At which biaxial strain in the (0001) plane does the minimum direct gap of AlGa7N8 (P3m1) equal 3.155 eV, within 0.020 eV? GLLB-SC calculations in GPAW are used to answer this. All structures used here had previously been relaxed with PBEsol. Runs are available at -2, -1, 0, +1 and +2 % and at no intermediate or further settings.

The first run, at -2 %, gives 3.546 eV. With the first run at the edge of the range giving too high a value, the search could only move in one direction. 0 % was therefore used next and gave 3.453 eV.

The direction was right, but a larger step is needed. At +2 %, the result is 3.163 eV. This is within the tolerance, so the search ends after three runs.